Here's the question: at which share of Ta replaced by Nb does the lattice parameter c of SrTaO3 (cubic perovskite) reach 7.0512 Å, to within 0.0020 Å? We answer it with MACE-MPA-0 calculations in MACE. Before guessing, remember that the setting can only be 0, 33.3, 66.7 and 100 %, because those are the runs we are able to do.

We start at 0 % and get 7.0341 Å. Because the first run used an extreme setting and undershot, every remaining candidate lies on the same side. Next up is 33.3 %, and it comes out at 7.0505 Å. That is within the tolerance, so we stop.